Which of 14 crystals of three elements has a minimum direct gap of 1.662 eV, within 0.100 eV? I calculated the minimum direct gap for one candidate at a time, using PBEsol+D3 in SIESTA.

The table gives the known mean atomic mass of each candidate.

```
candidate,structure,mean atomic mass (u)
MgCdTe2,I-42d,98
Na2HgO2,I4/mmm,56
SiGe3O8,Immm,31
MgGeN2,Pna2_1,31
LaAlSe3,R-3c,81
MgZnI4,P2/m,100
SrSiO3,cubic perovskite,33
Ga3AlN4,P3m1,37
SbOF,Pnma,52
CuPN2,I-42d,31
Cd3SeS2,I-4m2,80
CsNa2As,Heusler,63
B4Sb3As,I-42m,60
Cd4TeSe3,P-43m,102
```

For crystals of three elements, earlier results show a smaller minimum direct gap mostly in those with a higher mean atomic mass. The search follows this.

The search begins with LaAlSe3, whose minimum direct gap is 0.695 eV. That is too low, so the next candidate has a lower mean atomic mass: SbOF, at 52 u. It gives 3.249 eV. A straight line through the last two results puts the target at a mean atomic mass of about 70 u. Of those left, CsNa2As comes nearest (63 u), and it gives 0.634 eV. A linear estimate through the last two results puts the mean atomic mass at about 59 u. The nearest remaining crystal, B4Sb3As at 60 u, gives 0.868 eV. Too low. I moved to a lower mean atomic mass with Na2HgO2 (56 u), which gives 1.728 eV. This is the crystal I was looking for, so the search ends here.